At what biaxial strain in the (0001) plane does Na2TaNbO6 (R3) reach a minimum optical phonon frequency of 60.8 cm⁻¹, within 4.0 cm⁻¹? I addressed this with a series of PBE calculations in the unnamed plane-wave code. Calculations can be carried out only at the following settings: -3, -1.5, 0, +1.5 and +3 %.

My first run used −1.5 % and gave a value of 95.1 cm⁻¹.

The result is too high, but one point cannot show the direction of change, so I added a run at 0 %. This gave 79.3 cm⁻¹.

The last two runs, joined by a straight line, point to about +1.8 %. At +1.5 %, the closest available setting, I obtained 61.8 cm⁻¹.

This lies within the tolerance around the target of 60.8 cm⁻¹, so I ended the search after three runs.